# Controlling the mean nearest-neighbour distance of WMoSe4 (P-3m1) with the biaxial strain in the (0001) plane

The question here is at which biaxial strain in the (0001) plane the mean nearest-neighbour distance of WMoSe4 (P-3m1) comes to 2.564 Å, to within 0.002 Å. Calculations with rev-vdW-DF2 in VASP 6.6.1 are used to find it. Keep in mind that runs are possible at -1.5, 0, +1.5 and +3 % and at no other settings.

Our starting point is 0 %. There the result is 2.543 Å. We know that stretching a crystal usually moves its atoms apart. With the current value too low, this points to +1.5 % as the next setting, and the run there gives 2.553 Å. A straight line through the last two runs reaches the target at about +3.2 %. The nearest setting available is +3 %, which gives 2.564 Å. Since this falls within the tolerance, the search ends after three runs.